At what pressure does Si3Ge (C2/m) have a lattice parameter b of 3.879 Å, within 0.003 Å? Calculations with r2SCAN in GPAW answer this. Calculations are available only at the following settings: 0, 1, 2, 3 and 4 GPa.

At 0 GPa, the starting point, the result is 3.894 Å. Given that pressure usually shortens the lattice parameters, and that the present result is too high, the search continues with 2 GPa. The value there is 3.867 Å.

A straight line through the last two runs reaches the target at about 1.1 GPa. The nearest available setting is 1 GPa, which gives 3.880 Å. That result meets the target of 3.879 Å within the tolerance, so no further runs are needed.